The biaxial strain in the (001) plane at which the in-plane stress of AlIn7N8 (Pm) attains 2.409 GPa, to within 0.300 GPa, is to be determined. For this purpose, calculations are carried out with PET-OMAD-S using UPET 0.3.1. The settings open to calculation are restricted to -1, -0.5, +0.5 and +1 %.

At −1 %, the first run yields −2.630 GPa. The value obtained so far is too low. Since more stretching needs more tensile stress, the next run is made at +0.5 %, which gives 1.247 GPa. A linear estimate from the last two runs places the target at about +0.95 %. The run is therefore made at +1 %, the nearest available setting, and yields 2.470 GPa. Since this falls within the tolerance, the search is complete, three runs having been made.